Among 15 crystals that contain oxygen, we search for one whose effective electron mass equals 0.14 mₑ to within 0.03 mₑ. Each candidate is calculated in turn with optB88-vdW in CP2K 2026.2.

The band gap of every candidate is already known from earlier calculations and is collected below.

```
candidate,band gap (eV)
Si2GeSnO8 (Imm2),2.19
K3NaTe2O8 (P-3m1),2.34
Ba2SnO4 (I4/mmm),2.27
CaSnB2O6 (R-3),3.73
BaO2 (I4/mmm),2.47
SnO2 (Pbcn),0.83
CaSnO2 (P4mm),1.51
SnO2 (C2/c),0.97
ZrO2 (P4_2/nmc),3.98
Na2O (antifluorite),2.03
GeO2 (I4_1/amd),1.86
Mg5ZnO6 (Cmmm),2.68
HfO2 (Pbcn),4.79
KNbO3 (R3m),2.17
ZrTiPb2O6 (P4mm),1.80
```

Among crystals that contain oxygen, a larger band gap has mostly gone together with a larger effective electron mass in earlier results, and the search makes use of this. We begin with HfO2, for which the calculation gives 1.03 mₑ. Since the value is too high, we move to a crystal with a smaller band gap, namely CaSnO2 at 1.51 eV. Its result is 0.41 mₑ. Being above the target, this result leads us to SnO2 (Pbcn), which has a smaller band gap of 0.83 eV. The calculation returns 0.14 mₑ. Since this result falls within the tolerance, this is the crystal that was sought, found after three runs.